The aim is to identify, among 10 crystals of space group Pnma, a crystal whose longitudinal speed of sound is 7.0 km/s within 0.2 km/s. Calculations with r2SCAN in the unnamed plane-wave code are performed on one candidate at a time. The table below lists the volume per atom of every candidate, taken from earlier calculations.

<table>
<tr><th>candidate</th><th>volume per atom (Å³)</th></tr>
<tr><td>PtSi</td><td>15.08</td></tr>
<tr><td>Y2O3</td><td>12.80</td></tr>
<tr><td>TlAgTe</td><td>28.51</td></tr>
<tr><td>TlAgS</td><td>24.31</td></tr>
<tr><td>Al2Ru</td><td>13.85</td></tr>
<tr><td>NiSi</td><td>11.90</td></tr>
<tr><td>IrGe</td><td>15.65</td></tr>
<tr><td>BaZrS3</td><td>24.78</td></tr>
<tr><td>GaIr</td><td>15.10</td></tr>
<tr><td>PdGe</td><td>16.13</td></tr>
</table>

Among crystals of space group Pnma, previous calculations indicate that a larger volume per atom generally accompanies a lower longitudinal speed of sound. The search is directed accordingly.

For Y2O3, the first candidate, the longitudinal speed of sound is found to be 6.6 km/s.

The value lies below the target. The next candidate is therefore NiSi, with a smaller volume per atom of 11.90 Å³, and its calculation yields 7.1 km/s.

The value lies within the tolerance of the target, and the crystal sought has been identified after two runs.